## Finding the strain along [001] under uniaxial stress at which ScSb (rock salt) reaches a target Fermi velocity

For ScSb (rock salt), which strain along [001] under uniaxial stress brings the Fermi velocity to 7.058 ×10⁵ m/s, within 0.010 ×10⁵ m/s? We calculate it with LDA, using VASP 6.6.1. The available runs are at -2, -1, 0, +1 and +2 % only.

The first run, at 0 %, gives 6.947 ×10⁵ m/s.
That is too low. One run does not tell us which way to go, so we try +1 % next and get 6.889 ×10⁵ m/s.
Fit a straight line to the last two results and the target lands at roughly -1.9 %. At -2 %, the nearest setting, we get 7.054 ×10⁵ m/s.
The result matches 7.058 ×10⁵ m/s within the tolerance, which ends the search after three runs.